This memo records a search for the strain along [100] under uniaxial stress at which KHf2BiO6 (Pmm2) has a density of 8.379 g/cm³, within 0.010 g/cm³, using PBEsol in VASP. Calculations can be carried out for -1.5, 0, +1.5 and +3 % only, and at no other setting.

At +1.5 %, the first result is 8.311 g/cm³. Stretching a crystal usually lowers its density. With the value too low, this points to -1.5 % as the next setting. Result: 8.448 g/cm³.

From a straight line through the two latest results, the target falls at roughly 0.0 %. The closest available setting is 0 %. It yields 8.382 g/cm³. This satisfies the tolerance, so no further runs are needed. Total: three runs.